# Target lattice parameter a for SiC (wurtzite): search over share of C replaced by Ge

For SiC (wurtzite), we look for the share of C replaced by Ge at which the lattice parameter a equals 3.36 Å to within 0.04 Å. Each run uses HSE06 in VASP. Calculations can be done at 0, 33.3, 66.7, 83.3 and 100 % only, which sets the resolution of the answer.

Starting from 0 %, the calculation returns 3.07 Å. Run one was made at the edge of the available settings. Its value was too low, which leaves settings on one side only. Setting 66.7 % comes next and gives 3.61 Å. Drawing a straight line through the last two points gives about 36 %. The nearest setting we can use, 33.3 %, yields 3.33 Å. That meets the target of 3.36 Å within the tolerance. The search ends after three runs.